For MoTeS (single layer), the biaxial strain in its plane is sought at which the film height comes to 3.34 Å (within 0.01 Å). The runs use PET-OMat-S in UPET 0.3.1. Only the settings -2, -1, 0, +1 and +2 % are available for runs.

At 0 % the first run gives 3.39 Å. Since the value is too high and the direction is not yet known, the next run is at −2 %. It gives 3.43 Å.

A straight line through the last two runs reaches the target at about +2.5 %. The nearest available setting is +2 %, which gives 3.34 Å. This matches the target of 3.34 Å within the tolerance, so the search ends after three runs.